We want to find the biaxial strain in the (001) plane at which TiAl (P4/mmm) has a minimum optical phonon frequency of 236.6 cm⁻¹, to within 1.0 cm⁻¹. The calculations are done with MEAM in LAMMPS 22 Jul 2025. The runs can only be carried out at the following settings: -1.5, 0, +1.5 and +3 %.

We begin with 0 %, which yields 233.6 cm⁻¹. That is too low. With one run we cannot tell which way to go, so a second run is made at +1.5 %. It gives 240.4 cm⁻¹. Result of the search: no setting found. Neighbouring settings 0 % and +1.5 % give values on either side of the target of 236.6 cm⁻¹, and both are outside the tolerance. Closest setting: 0 %, at 233.6 cm⁻¹. Linear estimate for the target: about +0.7 %.